Search over biaxial strain in the (0001) plane for a chosen in-plane stress of CuAgCl2 (P3m1)

This search looks for the biaxial strain in the (0001) plane that brings the in-plane stress of CuAgCl2 (P3m1) to -1.1 GPa, to within 0.1 GPa, using GFN1-xTB calculations in tblite 0.8.0. The set of permitted settings is limited to -2.4, -1.2, +1.2 and +2.4 %.

A first calculation at +2.4 % gives 1.2 GPa. The result is too high, and because more stretching needs more tensile stress, the search moves to -1.2 %. This run gives -0.6 GPa. Drawing a straight line through the last two results puts the target near -2.2 %. The next run uses -2.4 % and gives -1.1 GPa. That lies within the tolerance, which ends the search.